The question is at which pressure the volume per atom of CsCrP2Se7 (C2) reaches 30.85 Å³, within 0.20 Å³. I answered it with PBE calculations in CP2K 2026.2. The runs are limited to 0, 0.5, 1, 1.5 and 2 GPa.

At 0 GPa, the first result is 32.28 Å³. The current value is too high. The relevant fact here is that pressure lowers the volume per atom. Following it, the next setting is 1 GPa. That run gives 29.68 Å³. A straight line through the last two runs reaches the target at about 0.55 GPa. The nearest available setting is 0.5 GPa, which gives 30.81 Å³. That result meets the target within the tolerance. No further runs are needed.